This page records a search for the strain along [010] under uniaxial stress that brings the volume per atom of Al4AsP3 (Cm) to 21.07 Å³ (tolerance 0.02 Å³), using PBE as implemented in VASP. The available settings are limited to -3.6, -2.4, -1.2 and 0 %.

Starting at 0 %, the calculation returns 21.49 Å³.

The result up to this point is too high. Given that stretching a crystal usually gives it more volume, the setting -2.4 % is taken next, and it gives 21.22 Å³.

Fitting a straight line to the two most recent points suggests about -3.7 %. The closest setting that can be used is -3.6 %, where the result is 21.08 Å³.

As this lies within the tolerance around the target value, 21.07 Å³, the search stops here after three runs.